How I picked one of the crystals of space group R-3m for its elastic constant C11

I wanted to find, among 13 crystals of space group R-3m, one with an elastic constant C11 of 72.8 GPa give or take 10.0 GPa. Each candidate was calculated in turn with PET-OMat-S in UPET.

Earlier calculations give the mean nearest-neighbour distance of each candidate, listed in the table below.

| candidate | mean nearest-neighbour distance (Å) |
|---|---|
| TiMoN2 | 2.13 |
| Sn5TeSe2S2 | 3.00 |
| ZrNb3N4 | 2.24 |
| LaMg2Pd9 | 2.76 |
| Zn2Cu5 | 2.58 |
| GaIn4Sb4As | 2.94 |
| TaCr4C5 | 2.07 |
| MnFe3 | 2.44 |
| Ga2AsP | 2.60 |
| Ca3Gd2Mg3 | 3.25 |
| Ti3Co4Rh | 2.42 |
| NiPdSi4 | 2.39 |
| Hf2Ta3N5 | 2.23 |

Among crystals of space group R-3m, a larger mean nearest-neighbour distance has mostly gone with a lower elastic constant C11 in earlier results. I relied on that when picking candidates. I started with Ti3Co4Rh, which gives 283.6 GPa. Since the value is too high, the next choice is GaIn4Sb4As, whose mean nearest-neighbour distance is larger at 2.94 Å. The result is 68.3 GPa. So this crystal is the answer, after two runs.